The effective hole mass across crystals that contain nitrogen: finding a match to a target

Here the search runs over 11 crystals that contain nitrogen, seeking an effective hole mass of 0.313 mₑ within 0.070 mₑ. We compute one candidate at a time, with AM05 in SIESTA. The geometries used here come from an earlier relaxation with PBEsol.

We already have the minimum direct gap for each candidate from previous calculations:

| candidate | minimum direct gap (eV) |
|---|---|
| Y2ScGaN4 (R-3m) | 1.333 |
| GaAl3N4 (C2/m) | 2.905 |
| ScAl2GaN4 (Cm) | 3.331 |
| Y2GaN3 (P3m1) | 1.601 |
| YSc3InN5 (R3m) | 1.208 |
| YSc2InN4 (Pmm2) | 0.622 |
| Y5GaN6 (P-6m2) | 1.010 |
| Hf3Si3N8 (R3) | 2.694 |
| SiGe3Sn2N8 (C2/m) | 0.905 |
| AlGa2N3 (Cm) | 2.676 |
| Zr3Si3N8 (R3) | 2.379 |

In earlier results for crystals that contain nitrogen, candidates with a larger minimum direct gap have mostly had a larger effective hole mass, which points the search in a useful direction.

We calculate ScAl2GaN4 first and obtain 2.124 mₑ.

Too high. The next candidate, SiGe3Sn2N8, has a smaller minimum direct gap (0.905 eV) and gives 0.709 mₑ.

That is too high, so next we take a crystal with a smaller minimum direct gap: YSc2InN4, whose minimum direct gap is 0.622 eV. It gives 0.356 mₑ.

That matches 0.313 mₑ within the tolerance, so this crystal is the one sought, found after three runs.